## Identification of a crystal with a specified effective electron mass among crystals of space group R-3m that contain nitrogen

An effective electron mass of 1.48 mₑ, within 0.05 mₑ, is the target of this search among 12 crystals of space group R-3m that contain nitrogen. For each candidate, the effective electron mass is obtained from a separate PBEsol calculation in VASP. Earlier calculations provide the band gap for each candidate. These values are collected below.

\begin{tabular}{lr}
\hline
candidate & band gap (eV) \\
\hline
Li4IN & 1.632 \\
NaSbN2 & 1.625 \\
Zr3Ge3N8 & 1.137 \\
Ca2NCl & 2.239 \\
LiN3 & 3.592 \\
YGa4N5 & 0.622 \\
NaN3 & 3.995 \\
Ge5SnN8 & 1.320 \\
YIn4N5 & 0.525 \\
YAl4N5 & 0.311 \\
Y2Al5InN8 & 0.765 \\
AlGa4N5 & 1.071 \\
\hline
\end{tabular}

The choice of candidates is guided by earlier results for crystals of space group R-3m that contain nitrogen, in which a larger band gap mostly goes with a larger effective electron mass.

For Ca2NCl, the first candidate, the calculated effective electron mass is 0.57 mₑ. A larger band gap is sought in the next candidate because the last result lies below the target. This leads to NaN3, with 3.995 eV, which gives 1.48 mₑ. The search ends here, since this crystal reaches the target of 1.48 mₑ within the tolerance after two runs.